Using SevenNet-l3i5 in SevenNet 0.13.0, the density is calculated candidate by candidate until one of the 10 crystals of space group R32 comes within 0.400 g/cm³ of 7.629 g/cm³.

Below, each candidate is shown with its mean atomic mass, which is available in advance.

| candidate | mean atomic mass (u) |
|---|---|
| Nb3Ga2W3 | 121 |
| Ta2NbN3 | 83 |
| SrZrAl2O6 | 33 |
| Ca6Ti2CoPdO12 | 32 |
| VW2N3 | 77 |
| IrRu5 | 116 |
| Mo3As2P | 78 |
| Ta2WN3 | 98 |
| CoSnO3 | 45 |
| BaSc2NbO6 | 42 |

The choice of candidates follows a pattern seen in earlier results for crystals of space group R32: a higher mean atomic mass mostly comes with a higher density. Starting with Ta2WN3, the calculation gives 15.501 g/cm³. With the result too high, SrZrAl2O6 follows, having a lower mean atomic mass of 33 u. It gives 5.220 g/cm³. A straight line through the last two results puts the target at a mean atomic mass of about 48 u. Of the remaining candidates, CoSnO3 comes nearest (45 u), and it gives 6.341 g/cm³. Too low. The search turns to VW2N3, whose mean atomic mass of 77 u is higher, and finds 12.878 g/cm³. The search closes here with no crystal found, after four runs. Expected range for mean atomic mass, from the results and the search rule: 45 u to 77 u. No candidate that is still untried lies within it. Closest result: 6.341 g/cm³, for CoSnO3.